My question here is which of 11 crystals of space group R3m reaches a mean nearest-neighbour distance of 1.9578 Å, with a tolerance of 0.0300 Å. I answered it by calculating candidates one after another with PBE in VASP 6.6.1.

The following table shows the mean atomic mass for each candidate, known in advance.

```
candidate    mean atomic mass (u)
Mg3Cd5SeS7                     59
Al4InSb5                       83
Ga4CdAs4Se                     77
Al3BSb3As                      66
Al2GaIn2As5                    73
Mg2Zn5SeS6                     46
In7Sb5As2                     112
Mg5Te3Se2                      66
GaBAs2                         58
NaCu3SO                        44
Zn3Cd2O5                       50
```

Earlier results for crystals of space group R3m show that those with a higher mean atomic mass mostly have a larger mean nearest-neighbour distance. I use this to guide the choice of the next candidate.

The search starts with Zn3Cd2O5. Its mean nearest-neighbour distance is 2.0330 Å.

Since the value exceeds the target, the next candidate should have a lower mean atomic mass. I chose NaCu3SO (44 u) and obtained 1.9648 Å.

I stop here, since this crystal meets the target of 1.9578 Å.